The question is which of 15 cadmium-doped crystals that contain phosphorus has a substitution energy of 0.89 eV, within 0.04 eV. To answer it, the substitution energy is calculated with PBEsol in the unnamed plane-wave code, one candidate after the other. Below, the change in volume per atom of each candidate is given as found in earlier calculations.

```
candidate    crystal structure                                                              defect  change in volume (%)
Ga5In2P7                  Imm2                                          Cd-doped, cell of 28 atoms                 -0.45
Al4Ga3P7                   R3m                                          Cd-doped, cell of 42 atoms                  0.87
Ga4In2Sb3P3               Pmm2                                          Cd-doped, cell of 24 atoms                 -1.16
Cu2AgPS4                 I-42m                                          Cd-doped, cell of 32 atoms                  3.37
GaIn3P4                   Amm2                                          Cd-doped, cell of 32 atoms                 -0.30
AlGa3As2P2                  Cm                                          Cd-doped, cell of 32 atoms                  1.11
In3AgP2Se2               P-4m2                                          Cd-doped, cell of 32 atoms                 -0.52
Al4Ga4As5P3                 Pm                                          Cd-doped, cell of 32 atoms                  1.11
AlGaInP3                  P3m1  Cd-doped, +1% biaxial strain in the (0001) plane, cell of 24 atoms                  0.30
Ga3InP4                   Amm2                                          Cd-doped, cell of 32 atoms                 -0.35
LiNi2P2                 I4/mmm                                          Cd-doped, cell of 25 atoms                  1.82
AlIn5AsP5                 P3m1                                          Cd-doped, cell of 48 atoms                  0.63
MoP2                    Cmc2_1                                          Cd-doped, cell of 36 atoms                  2.10
Ga3In3As5P                  R3                                          Cd-doped, cell of 48 atoms                 -0.53
Ga3AsP2                 Cmc2_1                                          Cd-doped, cell of 24 atoms                  1.53
```

Among cadmium-doped crystals that contain phosphorus, a larger change in volume per atom mostly goes with a higher substitution energy, according to earlier results. The search uses this to choose the next candidate. Calculating Cd-doped Ga3AsP2 first gives a substitution energy of 1.31 eV. Since the value is too high, we turn to Cd-doped Al4Ga3P7, with a smaller change in volume per atom of 0.87 %. The result is 1.54 eV. Contrary to the rule of thumb, Cd-doped Al4Ga3P7 took the value further from the target. The change in volume per atom is clearly not all that counts, and the search continues. Since the value is too high, we turn to Cd-doped AlGaInP3, with a smaller change in volume per atom of 0.30 %. The result is 0.91 eV. That matches the target of 0.89 eV, so this is the crystal that was sought.